Among 8 crystals of space group P31m, we seek one whose lattice parameter c is 5.082 Å within 0.070 Å, calculating candidates one by one with WC in GPAW. For each candidate, the mean atomic mass is available beforehand, as shown below.

```
candidate,mean atomic mass (u)
LiAl3Ag2Te6,89.10
Si3Ge6SnPb2,87.76
Si5PbC6,34.97
ZrSi5C6,25.31
Al3Ga3Sb2As3P,65.78
Si5GeC6,23.76
Si5SnC6,27.60
Al2InSi3C3N3,27.59
```

In earlier results for crystals of space group P31m, the mean atomic masses and lattice parameters c have mostly risen together, a higher mean atomic mass usually meaning a larger lattice parameter c. The selection follows this pattern.

Starting with Al3Ga3Sb2As3P, one obtains a lattice parameter c of 6.725 Å.

To lower the result, a candidate with a lower mean atomic mass is needed, and ZrSi5C6 (25.31 u) is calculated next, giving 5.056 Å.

The target of 5.082 Å is matched to within the tolerance, and the search among the crystals stops here.